We search 9 crystals that contain tin for a maximum zone-centre phonon frequency without LO shift of 132.96 cm⁻¹, within 20.00 cm⁻¹, running SevenNet-l3i5 in SevenNet on a single candidate at each step. From earlier calculations, the volume per atom of every candidate is already known:

| candidate | structure | volume per atom (Å³) |
|---|---|---|
| Cu5AuSn6 | C2/m | 20.052 |
| BaSrTiSnO6 | I-4 | 13.476 |
| Si3SnO8 | P3 | 17.960 |
| Ni2Cu3AgSn2 | Pm | 14.681 |
| MgZnSnO4 | Imma | 11.855 |
| Ni2PtSn | Heusler | 14.118 |
| SrSn3 | Cu3Au type | 28.840 |
| Cu2AgAuSn4 | P3m1 | 21.575 |
| Ca2SnPbO6 | P4/mmm | 14.385 |

For crystals that contain tin, earlier results indicate that the volume per atom and the maximum zone-centre phonon frequency without LO shift mostly move in opposite directions. The search therefore picks candidates by their volume per atom.

The search begins with BaSrTiSnO6. Its maximum zone-centre phonon frequency without LO shift comes out at 756.94 cm⁻¹.

Since the value is too high, the next choice is Cu2AgAuSn4, with a larger volume per atom of 21.575 Å³. The calculation returns 184.46 cm⁻¹.

The result lies above the target. We move to a larger volume per atom and take SrSn3 (28.840 Å³), which yields 125.61 cm⁻¹.

That identifies the crystal in question, which ends the search after three runs.